Which of the crystals that contain gallium has the wanted minimum direct gap?

Which of 13 crystals that contain gallium has a minimum direct gap of 1.587 eV, within 0.080 eV? We calculate the minimum direct gap with LDA (VWN) in FLEUR MaX-R8.1, one candidate at a time. The structures were not relaxed with the method used for these calculations. They come from an earlier relaxation with PBEsol.

The table gives the known mean atomic mass of every candidate.

| candidate | mean atomic mass (u) |
|---|---|
| Ga3SbP2 (I-4m2) | 65.5 |
| GaAlN2 (P4/mmm) | 31.2 |
| YZnGaO4 (R3m) | 41.1 |
| Sc4AlGaN6 (C2/m) | 30.0 |
| Al2GaSbAs2 (I-4m2) | 65.9 |
| LuGaO3 (P6_3/mmc) | 58.5 |
| ZnGa2Se4 (I-4) | 74.4 |
| AlGaCu2O4 (P-3m1) | 36.0 |
| Al2GaAs2P (Imm2) | 50.8 |
| GaBN2 (R3m) | 27.1 |
| ScGaIn2N4 (R3m) | 50.0 |
| GaIn2N3 (P-3m1) | 56.9 |
| GaInO3 (P6_3/mmc) | 46.5 |

The choice is guided by earlier results for crystals that contain gallium, in which a higher mean atomic mass mostly goes with a smaller minimum direct gap.

We start with GaIn2N3, which gives 0.673 eV. The result is too low. Going to a lower mean atomic mass leads us to AlGaCu2O4 (mean atomic mass 36.0 u), with a result of 2.133 eV. A linear estimate from the last two results places the target near a mean atomic mass of 43.8 u. The nearest remaining candidate is YZnGaO4 (41.1 u), which yields 2.484 eV. With YZnGaO4, the result moved the wrong way. The rule of thumb is only a rough guide, and the mean atomic mass is not all that matters. We carry on. Because the last result is too high, the next choice is Al2GaAs2P, a crystal with a higher mean atomic mass (50.8 u). It gives 1.533 eV. This matches the target of 1.587 eV within the tolerance, so this crystal is the one we were looking for, found after four runs.